For CuScO2 (P-6m2), the aim is to find the pressure at which the density comes to 5.09 g/cm³ within 0.01 g/cm³. Calculations with PBEsol, carried out in Quantum ESPRESSO 7.5, settle the matter. Only the settings 0, 2.5, 5 and 7.5 GPa are open to calculation, which means that the value in question has to be located within this fixed set.

A first calculation at 0 GPa yields 4.87 g/cm³. It is known that pressure raises the density. With the current value too low, this fixes the side on which the search must continue, and the run with 5 GPa returned 5.02 g/cm³.

On a linear estimate based on the last two runs the target lies at roughly 7.3 GPa. Of the settings available, 7.5 GPa comes closest, and there the result is 5.09 g/cm³. This lies within the tolerance, and the search ends here.